This entry searches 12 crystals that contain zinc for one with a formation energy of -1.223 eV/atom, allowing 0.040 eV/atom. I calculate candidates in turn with PET-MAD-S 1.6+D3(BJ), using UPET.

The following table gives the known mean atomic mass for every candidate.

<table>
<tr><th>candidate</th><th>structure</th><th>mean atomic mass (u)</th></tr>
<tr><td>ZnCd3Te3S</td><td>R3m</td><td>102.18</td></tr>
<tr><td>ZnS</td><td>NiAs type</td><td>48.72</td></tr>
<tr><td>ZnCd3Te2S2</td><td>Cmm2</td><td>90.24</td></tr>
<tr><td>ZnCd2Te3</td><td>I-4m2</td><td>112.17</td></tr>
<tr><td>ZnAlPS</td><td>R3m</td><td>38.85</td></tr>
<tr><td>Zn2BeHg3Se6</td><td>Cm</td><td>101.28</td></tr>
<tr><td>Rb2MgZnF6</td><td>P4/mmm</td><td>37.46</td></tr>
<tr><td>Zn2Cd4TeS5</td><td>C2</td><td>72.36</td></tr>
<tr><td>ZnCd3S4</td><td>P-43m</td><td>66.36</td></tr>
<tr><td>MgZnSeS</td><td>P3m1</td><td>50.18</td></tr>
<tr><td>MgZnAsF</td><td>P-6m2</td><td>45.90</td></tr>
<tr><td>CdZnS2</td><td>R3m</td><td>60.48</td></tr>
</table>

Earlier results for crystals that contain zinc show that those with a higher mean atomic mass mostly have a higher formation energy. This guides the choice of the next candidate. First candidate: MgZnAsF, with a formation energy of -1.425 eV/atom. Below target. The next choice is MgZnSeS, with a higher mean atomic mass of 50.18 u, giving -1.250 eV/atom. This is the crystal that was looked for, so the search ends here.